### Pressure needed for a given minimum direct gap in KF (rock salt)

The aim is to find the pressure at which KF (rock salt) has a minimum direct gap of 6.43 eV, within 0.05 eV. Method: LDA in PySCF 2.15.1. The crystal structures were relaxed beforehand with PBEsol. The available settings are 0, 3, 6 and 9 GPa, and no others can be run.

The first run, at 0 GPa, gives 6.03 eV. Starting at the extreme setting left a value that is too low. Every remaining setting lies on one side. The next run uses 6 GPa and gives 6.76 eV.

A straight line through the two latest runs points to about 3.3 GPa. The run at 3 GPa, closest to it, gives 6.43 eV. The result lies within the tolerance, so no further run is needed.